The task is to find, among 14 crystals of space group P3m1, a crystal with a mean nearest-neighbour distance of 2.1461 Å, to within 0.0200 Å, calculating one candidate at a time with r2SCAN+rVV10 in VASP.

Here is the mean atomic mass for each candidate, known before we start:

| candidate | mean atomic mass (u) |
|---|---|
| HfPtS4 | 84 |
| WMoSeS3 | 76 |
| Mo2TeSe2S | 85 |
| Ge3Sn2Pb4C3 | 110 |
| WMo3Te7Se | 120 |
| ZrMoTeSe3 | 92 |
| CrMoCN | 43 |
| ScInGe2Te5 | 105 |
| Al2In4Sb3N3 | 77 |
| HfSi2C3 | 45 |
| GaIn7TeSe7 | 97 |
| Ga3InS4 | 57 |
| Si3Ge2PbC2 | 58 |
| TaMoTeSe3 | 107 |

So, going by earlier results for crystals of space group P3m1, a higher mean atomic mass mostly means a larger mean nearest-neighbour distance, and that is how the candidate is chosen.

First up is WMoSeS3, which gives 2.4294 Å. The value lies above the target. A crystal with a lower mean atomic mass should help, so HfSi2C3 (45 u) is next, giving 1.8690 Å. A straight line through the last two results puts the target at a mean atomic mass of about 60 u. Among the candidates left, Si3Ge2PbC2 comes nearest with 58 u, and it gives 2.1468 Å. That matches the target of 2.1461 Å, so this is the crystal the search was after.